At which biaxial strain in its plane does HfSeS (single layer) reach an ionisation energy of 5.92 eV, to within 0.01 eV? This is settled by LDA calculations run in GPAW 26.7.0. The geometries used here come from an earlier relaxation with r2SCAN. We can run at -1, 0, +1 and +2 %, with nothing in between.

At 0 %, the first calculation returns 6.01 eV. Above target so far. To find out which way to go, the next run is at −1 % and gives 5.92 eV. This meets the tolerance. Search finished.